Here the question is which of 11 crystals that contain tungsten gives a density of 10.4 g/cm³. A deviation of 0.3 g/cm³ is allowed. The density is calculated candidate by candidate, using r2SCAN in VASP. No calculation is needed for the mean atomic mass. It is known for every candidate, as listed.

| candidate | mean atomic mass (u) |
|---|---|
| WTeO6 (P2/m) | 50.93 |
| Li2W2O7 (P-1) | 44.87 |
| TiWO5 (Pmn2_1) | 44.53 |
| NiWPb2O6 (Fm-3m) | 75.29 |
| WSiGe (P3_212) | 94.85 |
| VWC2 (P4/mmm) | 64.70 |
| TiV2WO8 (P2) | 38.47 |
| Sr2MgWO6 (P4/mbm) | 47.94 |
| ZrV2W3Si3 (Amm2) | 92.10 |
| FeW3 (R-3m) | 151.84 |
| TiTaWC (P-6m2) | 106.17 |

The choice is guided by earlier results. In crystals that contain tungsten, the mean atomic mass and the density mostly rise together. A higher mean atomic mass points to a higher density.

1. Start with WTeO6. The calculation gives 5.8 g/cm³.
2. Too low. The next candidate needs a higher mean atomic mass. That is WSiGe, at 94.85 u. Its result is 11.1 g/cm³.
3. Draw a straight line through the last two results. It reaches the target near a mean atomic mass of 89.05 u. The closest remaining candidate is ZrV2W3Si3, with 92.10 u. Its result is 10.2 g/cm³.

This is the crystal we were looking for.